Finding the share of Te replaced by Se that gives Ti2Te2C (I4/mmm) a desired lattice parameter b

This section seeks the share of Te replaced by Se at which Ti2Te2C (I4/mmm) attains a lattice parameter b of 5.873 Å, to within 0.003 Å, using optB88-vdW as implemented in CP2K. Calculations are available only at 0, 25, 50, 75 and 100 %, so the answer can be given only in terms of these settings.

A first calculation at 75 % gives a value of 5.844 Å. With the value too low and only one point available, it is unclear which way the setting should move, so a further run is made at 25 %, where the result is 5.875 Å. Since this agrees with the target of 5.873 Å within the tolerance, no further runs are needed. Between the runs already made, the value of exactly 5.873 Å would be reached at roughly 28.2 %, according to an interpolation.